This search fixes the biaxial strain in the (001) plane for which Ga4As3P (I-42m) reaches a minimum direct gap of 1.44 eV, give or take 0.01 eV. Calculations: HSE06@PBE, GPAW 26.7.0. The structures come from an earlier relaxation with PBE, a different method from the one used here. We can run the calculations only at -4.5, -3, -1.5 and 0 %.

We begin with 0 %, which yields 1.21 eV. The first run uses a setting at the edge of the range and falls short. With settings left on one side only, the search moves to -1.5 %, which yields 1.30 eV.

A straight line through the last two runs reaches the target at about -3.8 %. The nearest available setting is -4.5 %, and it gives 1.45 eV. This meets the target of 1.44 eV, so no further runs are needed.